Calculations with LDA in GPAW determine the strain along [11-20] under uniaxial stress that brings the volume per atom of NbN (WC type) to 10.200 Å³ within 0.009 Å³. Only the settings -3, -2, -1 and 0 % are available for runs.

Run 1 at 0 %: 10.379 Å³. -2 % comes next, because the value is too high and stretching a crystal usually gives it more volume. It yields 10.264 Å³. By a straight line through the last two runs, the target lies at about -3.1 %. Run at -3 %, the nearest available: 10.202 Å³. The search is complete after three runs, as this result lies within tolerance.

All runs, in the order made:

| strain (%) | volume per atom (Å³) |
|---|---|
| 0 | 10.379 |
| -2 | 10.264 |
| -3 | 10.202 |